Aim: find the biaxial strain in the (0001) plane at which WN (WC type) has a volume per atom of 10.18 Å³, within 0.02 Å³. Method: optB88-vdW, run in CP2K. No setting other than -1.2, 0, +1.2 and +2.4 % can be run.

First run at 0 %: the result is 10.33 Å³. -1.2 % is tried next because the value so far is too high and stretching a crystal usually gives it more volume. The result is 10.18 Å³. The result is within the tolerance. The search is complete after two runs.